Which of 13 mercury-doped crystals that contain silicon has a change in volume per atom of 0.9 %, within 0.1 %? To find out, the change in volume per atom is calculated with PBEsol in the unnamed plane-wave code, one candidate at a time.

Earlier calculations supply one number per candidate, the distance to the site's neighbours:

| candidate | crystal structure | defect | mean distance to neighbours (Å) |
|---|---|---|---|
| SiB3 | Imma | Hg-doped, cell of 64 atoms | 2.22 |
| In2Si2O7 | C2/m | Hg-doped, cell of 33 atoms | 2.31 |
| CdSiAs2 | I-42d | Hg-doped, cell of 40 atoms | 2.63 |
| ZnCdSi2As4 | I-4 | Hg-doped, cell of 64 atoms | 2.61 |
| ZnCu2SiTe4 | I-42m | Hg-doped, cell of 32 atoms | 2.79 |
| Cd2Si2As3P | C2 | Hg-doped, cell of 32 atoms | 2.61 |
| ZnAg2SiO4 | Pc | Hg-doped, cell of 32 atoms | 2.24 |
| MnCo2Si | Heusler | Hg-doped, cell of 32 atoms | 2.55 |
| ZnSiP2 | I-42d | Hg-doped, cell of 40 atoms | 2.49 |
| Al7Si | P4/mmm | Hg-doped, cell of 64 atoms | 2.88 |
| Ag2SiTe3 | Cmc2_1 | Hg-doped, cell of 36 atoms | 2.84 |
| ZnAg2SiS4 | Pc | Hg-doped, cell of 32 atoms | 2.52 |
| K2Ag2SiGeO6 | C2 | Hg-doped, cell of 36 atoms | 2.28 |

Earlier results for mercury-doped crystals that contain silicon show that those with a larger distance to the site's neighbours mostly have a smaller change in volume per atom. This guides the choice of the next candidate.

Calculated first, Hg-doped K2Ag2SiGeO6 yields a change in volume per atom of 1.8 %. The result is too high. Aiming lower, we pick a candidate with a larger distance to the site's neighbours, namely Hg-doped ZnAg2SiS4 with 2.52 Å, and obtain 1.8 %. Since the result is too high, the search turns to Hg-doped ZnCu2SiTe4, whose distance to the site's neighbours is larger at 2.79 Å. Its result is 1.3 %. That is too high, so the next candidate should have a larger distance to the site's neighbours: Hg-doped Al7Si, at 2.88 Å. It gives 0.9 %. The value lies within the tolerance, which makes this crystal the answer to the search.